A target Fermi velocity among crystals of the NiAs type

Among 11 crystals of the NiAs type, I looked for one with a Fermi velocity of 7.1 ×10⁵ m/s, within 0.3 ×10⁵ m/s. I calculated the Fermi velocity with LDA in SIESTA, one candidate at a time. I already had the mean atomic mass of each candidate. The list follows.

| candidate | mean atomic mass (u) |
|---|---|
| AlSb | 74.4 |
| SbS | 76.9 |
| MnSi | 41.5 |
| PdSe | 92.7 |
| PtSn | 156.9 |
| CuS | 47.8 |
| TiSb | 84.8 |
| FeSi | 42.0 |
| NiTe | 93.1 |
| VP | 41.0 |
| CrP | 41.5 |

In my earlier results for crystals of the NiAs type, those with a higher mean atomic mass mostly also have a higher Fermi velocity. I used this to guide the choice, but only within crystals of the NiAs type.

1. The search began with SbS, which gave a Fermi velocity of 9.1 ×10⁵ m/s.
2. The value lies above the target, so I went on to CuS, whose mean atomic mass is lower (47.8 u). It gave 4.9 ×10⁵ m/s.
3. A linear estimate from the last two results points to a mean atomic mass of about 63.0 u. Among those left, AlSb with 74.4 u comes closest, and its result was 7.3 ×10⁵ m/s.

Since this result is within the tolerance, I stopped here. This is the crystal the search was for.